Sought: the biaxial strain in the (110) plane that gives Rh (fcc) a density of 12.247 g/cm³ ± 0.040 g/cm³. Method: PBEsol. Program: Quantum ESPRESSO. Calculations are available only at -2, -1, 0, +1 and +2 %.

An initial calculation at 0 % gives 12.626 g/cm³. It is known that stretching a crystal usually lowers its density. As the value so far is too high, the search continued with +2 %. The result was 12.265 g/cm³. This meets the target within the tolerance. No further runs were made.